We want to find the pressure at which Sr2TiNbO6 (P4/mmm) has a density of 5.72 g/cm³, within 0.02 g/cm³. The runs are done with PBEsol, using the unnamed plane-wave code. The calculations are limited to a fixed set of settings, namely 0, 4, 8 and 16 GPa, and no values in between are available.

Starting at 4 GPa, we find 5.63 g/cm³.

The value so far is too low. Since pressure raises the density, the next setting should lie on the side this indicates, and so we take 16 GPa, which gives 5.93 g/cm³.

Treating the last two runs as lying on a straight line, the target falls at about 7.6 GPa. At 8 GPa, the nearest available setting, we find 5.73 g/cm³.

This meets the target: at 8 GPa the value is 5.73 g/cm³, after three runs in all.